## Screening crystals that contain lithium by transverse speed of sound

This section describes a search over 10 crystals that contain lithium. The target is a transverse speed of sound of 5.255 km/s, with a tolerance of 0.100 km/s, and each transverse speed of sound is computed with LDA in GPAW 26.7.0, one candidate at a time. For each candidate, the volume per atom from earlier calculations is listed here.

| candidate | structure | volume per atom (Å³) |
|---|---|---|
| LiGaSe2 | I-42d | 22.3 |
| Li2HF | C2/m | 7.8 |
| BaSrLi2P2 | Imm2 | 22.6 |
| K2Li2SeS | Imma | 21.2 |
| Li6MgCl8 | Fm-3m | 16.6 |
| LiYS2 | R-3m | 19.0 |
| LiAlSi | half-Heusler | 16.7 |
| Li2Pt | P6/mmm | 12.8 |
| SrLiAs | P-6m2 | 22.7 |
| Li4Zn4PN3 | P-43m | 10.5 |

In crystals that contain lithium, as earlier results show, the transverse speed of sound mostly decreases as the volume per atom becomes larger. This served as our guide in the search.

We start with SrLiAs, which gives 2.744 km/s.

Since the value is too low, the next choice is Li4Zn4PN3, with a smaller volume per atom of 10.5 Å³. Its result is 3.802 km/s.

The last result falls short, so we go to Li2HF, where the volume per atom is smaller (7.8 Å³). The calculation gives 5.298 km/s.

This is the crystal we were looking for, so the search ends here.